The band gap of AlGaAsP (Pmm2) should come to 2.01 eV, within 0.01 eV. The question is which pressure achieves this, and TASK calculations in GPAW settle it. The geometries used here were relaxed in advance with PBEsol. Runs were possible at a fixed set of values, namely 0, 1.5, 3 and 4.5 GPa.

The search begins at 0 GPa, which gives 2.12 eV.

The first result, from an end of the range, was too high. All remaining settings lie on one side of it. The next choice is 3 GPa. That run returns 2.02 eV. This result is close enough to the target of 2.01 eV. The search is over after two runs.